At which pressure does the volume per atom of GeSiC2 (R3m) come to 11.671 Å³, within 0.070 Å³? Runs with PBE+D3(BJ) in VASP were made to find out. The set of settings was fixed in advance at 0, 1, 2 and 4 GPa, so runs could be made at these values only.

A first run at 4 GPa gave 11.499 Å³. The next setting, 2 GPa, was chosen on the side indicated by the fact that pressure lowers the volume per atom, as the value so far was too low. It gave 11.678 Å³. The value lay within the tolerance, which ended the search.